This section searches 14 crystals that contain iridium for one with a density of states near the Fermi level of 1.073 states/eV per atom to within 0.040 states/eV per atom, calculating the density of states near the Fermi level of each candidate in turn with PBE in VASP 6.6.1. All structures had been relaxed with PBEsol before these calculations. The mean atomic mass of each candidate is already known:

| candidate | structure | mean atomic mass (u) |
|---|---|---|
| IrRuSi4 | P4/mmm | 67.6 |
| CoRhIr2 | C2/m | 136.6 |
| IrRuSi4 | R-3m | 67.6 |
| Mn3Ir | P6_3/mmc | 89.3 |
| AlCuIr | P3m1 | 94.2 |
| IrWO4 | Cmmm | 73.3 |
| Nb3IrSi4 | Pm | 72.9 |
| RhIr3 | P-6m2 | 169.9 |
| Mn5Ir2Mo | Amm2 | 94.4 |
| NiCu2Ir | Cm | 94.5 |
| Co2NiIr | P3m1 | 92.2 |
| HfTiIr2Si4 | Pm | 90.4 |
| CoNiIrSi6 | Imm2 | 53.2 |
| Ni3IrRu4 | Fmm2 | 96.6 |

The selection uses a trend seen in earlier results for crystals that contain iridium: a higher mean atomic mass mostly comes with a higher density of states near the Fermi level.

Starting with Ni3IrRu4 gives 1.267 states/eV per atom.

Above target, so the next choice is Mn3Ir, with a lower mean atomic mass of 89.3 u. It yields 1.079 states/eV per atom.

This meets the target within the tolerance, and the search among the crystals ends here.